At which biaxial strain in the (001) plane does the mean nearest-neighbour distance of FeCo3Ni3Pt (P4mm) come to 2.503 Å, within 0.001 Å? Calculations with PBE in VASP 6.6.1 answer the question. The data set contains runs at -1.5, -1, -0.5 and 0 % only.

Starting at 0 %, the calculation gives 2.510 Å. Because the value is too high and stretching a crystal usually moves its atoms apart, the search chooses -0.5 % next. That run returns 2.508 Å. Drawing a straight line through the last two results, we expect the target at about -1.75 %. The run at -1.5 %, the nearest option, yields 2.501 Å. A straight line through the last two runs reaches the target at about -1.21 %. The nearest available setting is -1 %, which gives 2.507 Å. The search ends without a match. The target of 2.503 Å lies between the results for the neighbouring settings -1.5 % and -1 %, yet both miss the tolerance. Of the two, -1.5 % comes closest with 2.501 Å. Linear interpolation puts the target at roughly -1.33 %.